Our aim was to identify, among 10 crystals of space group P-43m that contain tellurium, a crystal with a formation energy of -0.78 eV/atom to within 0.02 eV/atom. Each candidate's formation energy was calculated in turn with PET-OMAD-S in UPET.

The table below gives the mean atomic mass of each candidate, which was known before the search began.

| candidate | mean atomic mass (u) |
|---|---|
| Cd4TeSe3 | 101.8 |
| MgZn3Te4 | 91.4 |
| TaCu3Te4 | 110.2 |
| Na2Mg3Te4 | 69.9 |
| Mg3ZnTe4 | 81.1 |
| Na2Zn3Te4 | 83.6 |
| Li3VTe4 | 72.8 |
| Na5Li3Te4 | 53.8 |
| Li3GaPbTe4 | 89.8 |
| Mg4TeSe3 | 57.7 |

Among crystals of space group P-43m that contain tellurium, a higher mean atomic mass has generally gone together with a higher formation energy in earlier results, so the search was steered accordingly.

For MgZn3Te4, the first candidate, the formation energy turned out to be -0.50 eV/atom.

The result was too high. We therefore chose a candidate with a lower mean atomic mass, Li3VTe4 with 72.8 u, and obtained -0.54 eV/atom.

With the value above the target, we moved to Mg4TeSe3, whose mean atomic mass of 57.7 u is lower, and found -1.10 eV/atom.

A straight line through the last two results puts the target at a mean atomic mass of about 66.3 u. Of the remaining candidates, Na2Mg3Te4 comes nearest with 69.9 u, and it gave -0.78 eV/atom.

That matches the target of -0.78 eV/atom, and the search was complete.